The aim is to find the biaxial strain in its plane giving SnS2 (single layer) a maximum zone-centre phonon frequency without LO shift of 349 cm⁻¹, accurate to 1 cm⁻¹. Each run is a PBE+D3(BJ) calculation in VASP 6.6.1. Any answer must be taken from the settings that can actually be run, which are 0, +0.75, +1.5 and +3 %.

A first calculation at +0.75 % yields 354 cm⁻¹. The value is too high, but one run alone does not tell us which way to move. A second run at 0 % gives 360 cm⁻¹. A linear estimate from the last two runs gives about +1.38 %. The nearest setting we can use is +1.5 %, and it yields 349 cm⁻¹. This meets the target of 349 cm⁻¹ within the tolerance, so no further runs are needed.